This search concerns LaS (rock salt). We want the share of La replaced by Lu at which its lattice parameter a is 5.328 Å, within 0.020 Å. All runs use PBEsol in VASP 6.6.1. The available settings are 0, 25, 50, 75 and 100 %. No other values can be used.

At 25 %, the first run gives 5.702 Å. The value is too high. We do not yet know the direction. A second run at 0 % gives 5.803 Å. The result moved away from the target. So we turn around and run at 75 %. The result is 5.461 Å. The step helped, but not enough. The next run is further on, at 100 %. It gives 5.314 Å. This is within the tolerance, so the search ends. Between the runs, interpolation gives exactly 5.328 Å at about 97.6 %.